## Finding the thickness of a film with (001) faces at which Ru (fcc) reaches a target mean nearest-neighbour distance

Calculations with EAM in LAMMPS 22 Jul 2025 were used to determine the thickness of a film with (001) faces at which Ru (fcc) attains a mean nearest-neighbour distance of 2.711 Å, within 0.002 Å. Only the settings 3.8, 9.5, 15.2 and 21 Å are accessible in the present set of runs.

A first calculation at 21 Å results in 2.716 Å.

15.2 Å was tried next, because the first run, made at the end of the range of settings, gave a value that was too high and left candidates on one side only. It gave 2.712 Å. No further settings were tried, as this value falls within the tolerance. The search thus required two runs.